Which of 11 films with (11-20) faces has an ionisation energy of 4.601 eV, within 0.050 eV? The ionisation energy is calculated for one candidate at a time with PW91 in VASP 6.6.1. Prior to these calculations, all structures were relaxed using PBEsol. Values of the band gap, known from earlier calculations, are listed for all candidates below.

```
candidate          crystal structure             film  band gap (eV)
ZnCdSeS(11-20)                   R3m            8.1 Å           1.83
AgInTe2(11-20)                   R3m            9.2 Å           0.71
ScAlO3(11-20)                    R3c           10.1 Å           3.92
ZnHgSeS(11-20)                  P3m1            8.0 Å           1.32
SiGe4Sn(11-20)                  P3m1  8.2 Å, H-capped           0.97
SnPbTeS(11-20)                   R3m            8.6 Å           0.85
CdHgTeS(11-20)                  P3m1            6.5 Å           1.50
Li2AlCuAs2(11-20)                R3m            8.3 Å           0.51
VGaC2(11-20)                  P6_3mc            6.6 Å           0.50
AlAgO2(11-20)               P6_3/mmc            7.2 Å           1.55
Si(11-20)                   P6_3/mmc  9.6 Å, H-capped           1.35
```

In earlier results for films with (11-20) faces, the band gap and the ionisation energy mostly rise together, so that a larger band gap tends to accompany a higher ionisation energy. This informs the choice of candidate. The search starts with ZnHgSeS(11-20), and the result is 5.679 eV. The result is too high, so a crystal with a smaller band gap is taken next: Li2AlCuAs2(11-20), with a band gap of 0.51 eV. It gives 3.914 eV. Drawing a straight line through the last two points gives a band gap of approximately 0.83 eV. Among the candidates not yet calculated, SnPbTeS(11-20) (0.85 eV) is nearest, and it gives 4.526 eV. A linear estimate places the target at a band gap of about 0.89 eV. The closest remaining choice, SiGe4Sn(11-20) with 0.97 eV, returns 4.558 eV. This crystal therefore meets the requirement, and the search concludes after four runs.